## Finding the thickness of a film with (100) faces that gives InBi (P4/nmm) a chosen work function

Which thickness of a film with (100) faces yields a work function of 4.04 eV (within 0.01 eV) for InBi (P4/nmm)? We answer with PBE calculations in PySCF 2.15.1. The structures come from a prior relaxation with PBEsol. Only 7.3, 9.8, 12.2 and 14.7 Å are available as settings for the runs.

The search begins at 9.8 Å, which gives 3.96 eV. The result lies below the target. To find the direction, we run at 14.7 Å, which yields 4.04 eV. With this run the target 4.04 eV is met within the tolerance. The search is complete after two runs.